Target: shortest interatomic distance of PbI2 (CdI2 type) at 3.291 Å ± 0.007 Å. Variable: isotropic strain. Method PBE+D3(BJ), program unnamed. Runs are available only at -5.83, -0.68, 0 and +4.78 %.

First run at 0 % gives 3.240 Å. +4.78 % was chosen next because stretching the lattice lengthens the bonds and the value so far is too low. It gives 3.291 Å. That meets the tolerance. No further runs needed.